The search covers 13 films that contain silicon, looking for one with a work function of 5.09 eV, within 0.06 eV. Each candidate is calculated separately with PBEsol in the unnamed plane-wave code. From earlier calculations, the mean nearest-neighbour distance of each candidate is already known:

| candidate | crystal structure | film | mean nearest-neighbour distance (Å) |
|---|---|---|---|
| Nb2VSi6(001) | C222 | 19.5 Å | 2.5182 |
| IrRuSiGe(110) | P4mm | 10.3 Å | 2.4964 |
| Zr3Si(110) | P4_2/n | 7.7 Å | 2.7355 |
| BaSi2(001) | P4_332 | 8.3 Å | 2.6424 |
| WMo2Si6(001) | C222 | 13.2 Å | 2.5058 |
| WMoSi4(100) | C2/m | 3.9 Å | 2.4910 |
| PdPtSi2(010) | Pmc2_1 | 12.0 Å | 2.3962 |
| WSiC2(11-20) | P6_3mc | 4.6 Å | 1.8643 |
| Ni3Pd2PtSi3(010) | Amm2 | 21.0 Å | 2.3351 |
| CoNiSi4(001) | C2/m | 6.4 Å | 2.2809 |
| HfCoNiSi2(010) | C2/m | 7.4 Å | 2.3133 |
| Co2Pd4Si3(010) | Amm2 | 20.6 Å | 2.3336 |
| Si3C(11-20) | R3m | 4.9 Å | 1.9772 |

A pattern from earlier results for films that contain silicon helps here: those whose mean nearest-neighbour distance is larger mostly have a work function that is smaller.

1. Calculated first, Nb2VSi6(001) yields a work function of 3.94 eV.
2. The result is too low. Aiming higher, we pick a candidate with a smaller mean nearest-neighbour distance, namely Si3C(11-20) with 1.9772 Å, and obtain 5.10 eV.

That is close enough to the target to end the search, after two runs, with this crystal.